For Zn5TeSe3S (Imm2), I searched for the biaxial strain in the (001) plane that brings the density to 5.13 g/cm³ ± 0.01 g/cm³. All runs used Stillinger-Weber in LAMMPS 22 Jul 2025. Only the settings -1.5, 0, +1.5 and +3 % are open to me for calculations.

The first run, at +1.5 %, gave 5.06 g/cm³. The last value was too low. Because stretching a crystal usually lowers its density, I chose -1.5 % for the next run, and it gave 5.19 g/cm³. The linear estimate from the two latest runs is -0.1 %. Taking the nearest setting, 0 %, I obtained 5.12 g/cm³. The result lies within the tolerance of the target, so no further runs are needed.